Sought is a crystal among 12 crystals that contain gallium whose minimum direct gap lies within 0.100 eV of 0.910 eV. Calculations use MVS in VASP, one candidate after another. All structures come from an earlier relaxation with r2SCAN, a different method. Already available for every candidate is its mean atomic mass:

| candidate | structure | mean atomic mass (u) |
|---|---|---|
| Al2GaAsP2 | P3m1 | 43.4 |
| AlGaCu2S4 | I-42m | 44.0 |
| Ga2CuAsS2 | I-4m2 | 57.0 |
| Al2GaIn2N5 | R3m | 42.3 |
| Al2Ga2SbP3 | Amm2 | 51.0 |
| AlGaO3 | R3c | 28.9 |
| NaGaS2 | I-42d | 39.2 |
| GaAlP2 | Pmn2_1 | 39.7 |
| AgGaS2 | I-42d | 60.4 |
| GaAg2BiS4 | I-42m | 77.8 |
| GaAl3N4 | P-43m | 25.8 |
| Ga3SbP2 | P3m1 | 65.5 |

Among crystals that contain gallium, a higher mean atomic mass has mostly gone with a smaller minimum direct gap in earlier results, so the search uses this as a guide. The first candidate is GaAlP2, with a minimum direct gap of 2.210 eV. That is too high, so a crystal with a higher mean atomic mass comes next: Ga2CuAsS2, with a mean atomic mass of 57.0 u. It gives 0.920 eV. Since this result meets the target within the tolerance, this crystal is the answer.